Locating a target change in volume per atom among antimony-doped crystals

The aim was to find which of 12 antimony-doped crystals has a change in volume per atom of 3.242 % to within 0.200 %. Candidates were calculated one after another with MACE at the MACE-MPA-0 level. The distance to the site's neighbours of each candidate, as known from earlier calculations, is listed in the following table.

| candidate | crystal structure | defect | mean distance to neighbours (Å) |
|---|---|---|---|
| ZnSe | wurtzite | Sb-doped, cell of 36 atoms | 2.82 |
| Si5Sn | P2/m | Sb-doped, cell of 24 atoms | 2.65 |
| Ga2Ag2Te3S | C2 | Sb-doped, cell of 32 atoms | 2.71 |
| Zn2CdHgS4 | P3m1 | Sb-doped, cell of 32 atoms | 2.68 |
| Si3Ge3N8 | C2 | Sb-doped, cell of 28 atoms | 2.03 |
| Pd5SnP | P4/mmm | Sb-doped, cell of 28 atoms | 2.88 |
| GeSn3O8 | Immm | Sb-doped, cell of 24 atoms | 2.04 |
| Al2O3 | R-3c | Sb-doped, cell of 40 atoms | 2.23 |
| SiGeSn2O8 | Cmmm | Sb-doped, cell of 24 atoms | 2.03 |
| TiSi2SnO8 | Immm | Sb-doped, cell of 36 atoms | 2.01 |
| FeSe2 | Pnnm | Sb-doped, cell of 24 atoms | 2.52 |
| Si2GeSn3N8 | Pm | Sb-doped, cell of 28 atoms | 1.99 |

Earlier results for antimony-doped crystals show that those with a larger distance to the site's neighbours mostly have a smaller change in volume per atom. This trend was used to guide the choice of candidates.

1. For Sb-doped Si5Sn, the first candidate, the change in volume per atom was calculated as −0.227 %.
2. As the value was too low, Sb-doped TiSi2SnO8 was taken next because of its smaller distance to the site's neighbours of 2.01 Å. A value of 4.012 % was obtained.
3. According to a linear estimate, the target corresponded to a distance to the site's neighbours of about 2.13 Å. The next candidate was Sb-doped GeSn3O8 (2.04 Å), which gave 1.096 %.
4. The result lay below the target. Accordingly, a candidate with a smaller distance to the site's neighbours was selected, namely Sb-doped Si3Ge3N8 (2.03 Å), which gave 3.359 %.

Agreement within the tolerance was thereby obtained, and the search among the crystals was ended after four runs.